# Al4GaP5 (I-4) and its electron affinity: a scan of thickness of a film with (100) faces

To find the thickness of a film with (100) faces giving Al4GaP5 (I-4) an electron affinity of 4.742 eV (tolerance 0.010 eV), a series of PBE calculations was carried out in GPAW with local orbitals. Before these calculations, the structures had been relaxed using PBEsol. Results can only be obtained for 4.3, 8.6, 13 and 17.3 Å.

The search begins at 17.3 Å, which gives 4.566 eV. A value below the target from the first run, taken at an end of the range, leaves only one direction open. Next in that direction is 13 Å, with a result of 4.607 eV. The last step went the right way but not far enough, so the next run is at 8.6 Å. It gives 4.748 eV. The run at 8.6 Å gives 4.748 eV, which meets the target of 4.742 eV. This took three runs in all.